### Screening of crystals that contain magnesium for a target Young's modulus

Calculations with PBEsol in VASP are made, candidate by candidate, to find which of 9 crystals that contain magnesium reaches a Young's modulus of 45 GPa within 8 GPa. Earlier calculations give the formation energy of every candidate, as listed in the following table.

| candidate | structure | formation energy (eV/atom) |
|---|---|---|
| Mg2Cd2SeS3 | Amm2 | -0.98 |
| Na2MgF4 | I4/mmm | -3.06 |
| MgZn3Se4 | Cm | -0.79 |
| Mg3Zn2CdTe6 | Cm | -0.59 |
| Mg2TiGeO6 | C2/m | -2.56 |
| MgTa2O6 | C2/m | -2.87 |
| MgCdHgTe3 | P3m1 | -0.44 |
| LuMgNO | P4/mmm | -2.26 |
| Mg3Zn2O5 | C2/m | -2.25 |

Earlier results for crystals that contain magnesium show that those with a higher formation energy mostly have a lower Young's modulus. For crystals that contain magnesium, this is used to guide the choice. The first candidate is Mg3Zn2O5, with a calculated Young's modulus of 249 GPa. A higher formation energy is sought because the last value is too high. The candidate MgCdHgTe3 (-0.44 eV/atom) is taken and gives 35 GPa. From a straight line through the two most recent points, a formation energy of about -0.52 eV/atom is expected to meet the target. Among those left, Mg3Zn2CdTe6 (-0.59 eV/atom) is nearest, and its result is 40 GPa. The crystal sought is thereby found, and no further candidates are examined.